Using PBE in VASP, we search for the biaxial strain in the (0001) plane at which the volume per atom of Ga2PN (P3m1) lies within 0.1 Å³ of 16.4 Å³. Runs are available only at -1, 0, +1 and +2 %, and no intermediate settings may be used.

A first calculation at -1 % yields 15.9 Å³.

So far the value is too low. Since stretching a crystal usually gives it more volume, the next setting should lie on the side that corrects this, and we therefore try +1 %, which gives 16.4 Å³. Since this is close enough to the target of 16.4 Å³, no further runs are needed.